This section seeks, among 14 crystals of space group Imm2, a crystal whose effective electron mass equals 0.66 mₑ to within 0.02 mₑ, with each candidate calculated in turn using PBEsol as implemented in VASP. The table below gives the band gap of the candidates, taken from earlier calculations.

```
candidate,band gap (eV)
ZnCd2Te3,0.8
YScAl3N5,0.9
GaB2Sb2As,0.3
KYPdO3,0.8
MgCd2S3,1.7
Zn5TeSe4,0.9
MgAl2Ga2CdO8,2.8
CaZrAl2O6,3.6
AlIn2SbP2,0.3
GaB2N3,2.8
MgCdHgTe3,0.6
MgZn4S3O2,0.8
Al4BSbAs4,0.9
BaSrZr2O6,3.5
```

For crystals of space group Imm2, earlier results indicate that a larger band gap mostly comes with a larger effective electron mass. This relation is used to direct the search. The first candidate is MgZn4S3O2, and its effective electron mass is calculated to be 0.17 mₑ. Because the value is below the target, MgAl2Ga2CdO8 is tried next, since its band gap of 2.8 eV is larger. It returns 0.29 mₑ. With the value too low, the next choice is CaZrAl2O6, which has a larger band gap of 3.6 eV and gives 1.19 mₑ. The result is too high, so a candidate with a smaller band gap is needed, and BaSrZr2O6, at 3.5 eV, gives 0.65 mₑ. The search therefore ends with this crystal, which matches the target of 0.66 mₑ after four runs.